Calculations with r2SCAN in VASP 6.6.1, done one candidate at a time, are used to find which of 11 crystals that contain tantalum has a formation energy of -0.629 eV/atom within 0.100 eV/atom.

Each candidate's mean nearest-neighbour distance, taken from earlier calculations, is shown in the following table.

\begin{tabular}{lr}
\hline
candidate & mean nearest-neighbour distance (Å) \\
\hline
NaLiTa2Se6 (Cmmm) & 2.6304 \\
ZrTa2NbSi8 (Amm2) & 2.5199 \\
Ba4TiTa2FeO12 (I4/mmm) & 2.1426 \\
LaYTa2O8 (C2) & 1.9770 \\
TaNbCN (R3m) & 2.1888 \\
TaIr2 (P6\_422) & 2.6803 \\
Ta3VN5 (Cm) & 2.0636 \\
TaGaO2 (R-3m) & 2.1483 \\
TaPt (P4/mmm) & 2.8060 \\
Ta6CN5 (P2/m) & 2.1778 \\
Zr2TaNbN4 (P2\_1/m) & 2.2216 \\
\hline
\end{tabular}

Among crystals that contain tantalum, a larger mean nearest-neighbour distance has mostly gone with a higher formation energy in earlier results, and the search uses this to choose. For Ba4TiTa2FeO12, the first candidate, the calculation gives -3.173 eV/atom. Since the result falls short of the target, TaPt follows, its mean nearest-neighbour distance being larger at 2.8060 Å. The result is -0.686 eV/atom. The search ends here, since this crystal meets the target of -0.629 eV/atom.